### Which of the crystals that contain aluminium has the wanted formation energy

The question was which of these 11 crystals that contain aluminium has a formation energy of -2.20 eV/atom, give or take 0.10 eV/atom. I ran the candidates one by one with PBE+U in VASP 6.6.1. Here is the volume per atom of each candidate from earlier calculations.

| candidate | structure | volume per atom (Å³) |
|---|---|---|
| MnAlAg2F7 | Ima2 | 13.9 |
| LiCr3Al8O17 | Cm | 11.4 |
| VAlCo3O6 | Cm | 11.4 |
| SmEuAl2 | Pbcm | 26.1 |
| GdAl4Ga4Cu4 | I4/mmm | 15.7 |
| GdErAl6 | R3m | 19.6 |
| MnAl2Fe2O7 | Cc | 13.2 |
| MnAlTl2F7 | Imma | 15.9 |
| Tb2AlFeO6 | P2_1/c | 11.1 |
| Zn4CrAlO7 | P6_3/mmc | 11.4 |
| Al2CdCo2O7 | C2/c | 13.1 |

For crystals that contain aluminium, earlier results show a clear trend. A larger volume per atom usually means a higher formation energy. So I picked candidates with that in mind.

SmEuAl2 came first, with a result of -0.29 eV/atom.

That is too high, so I picked a crystal with a smaller volume per atom: GdErAl6, at 19.6 Å³. It gave -0.41 eV/atom.

The value was too high, so the next candidate needed a smaller volume per atom. Al2CdCo2O7 has 13.1 Å³. Its result was -2.15 eV/atom.

That matches -2.20 eV/atom within the tolerance. This is the one. It took three runs.